The question here is at which biaxial strain in the (100) plane the in-plane stress of Ga3InSe4 (Cm) reaches 1.7 GPa, within 0.2 GPa. We answer it with PET-MAD-S 1.6+D3(BJ) calculations in UPET. You can choose from -1.6, -0.8, +0.8 and +1.6 %. Other settings cannot be run.

Our first setting is +0.8 %, which gives 0.8 GPa.

We know that more stretching needs more tensile stress. With the current value too low, the workflow steps to +1.6 % and obtains 1.6 GPa.

Since the value is within the tolerance, the workflow stops at this point.